At what pressure does the density of In7Au4Sb (Amm2) reach 10.60 g/cm³ within 0.03 g/cm³? Runs with PET-OMAD-S in UPET 0.3.1 settle this. Calculations are available only at 0, 1, 2, 3 and 4 GPa, so the answer must be chosen from these settings.

In the first run, at 0 GPa, the value obtained is 10.05 g/cm³. Because pressure raises the density, a value that is too low calls for a move to 1 GPa. That setting gives 10.19 g/cm³. The last two points, joined by a straight line, meet the target at roughly 3.9 GPa. The closest available setting is 4 GPa, with a result of 10.59 g/cm³. The target of 10.60 g/cm³ is thereby reached within the tolerance, after three runs in total.